At which biaxial strain in the (0001) plane does the volume per atom of InN (wurtzite) reach 15.02 Å³, to within 0.03 Å³? We answer this with LDA calculations in VASP 6.6.1. The set of possible settings is limited to -0.8, 0, +0.8 and +1.6 %.

We start at 0 % and obtain 15.11 Å³. The value so far is too high. Since stretching a crystal usually gives it more volume, the next run uses -0.8 %, which gives 14.96 Å³. There is no setting that works here. The target of 15.02 Å³ falls between the results for -0.8 % and 0 %, two neighbouring settings, and both miss it by more than the tolerance. -0.8 % is nearer, at 14.96 Å³. A straight-line estimate gives about -0.48 %.